### Finding the strain along [001] under uniaxial stress at which SiO2 (I4_1/amd) reaches a target volume per atom

At which strain along [001] under uniaxial stress does the volume per atom of SiO2 (I4_1/amd) come to 8.659 Å³, within 0.010 Å³? This is determined with AM05 in SIESTA. Computations were restricted to -2, -1, 0, +1 and +2 %.

The calculation at +1 % comes first and gives 8.760 Å³.

Because stretching a crystal usually gives it more volume, a value that is too high calls for -1 %. This gives 8.663 Å³. This lies within tolerance, so the search stops after two runs.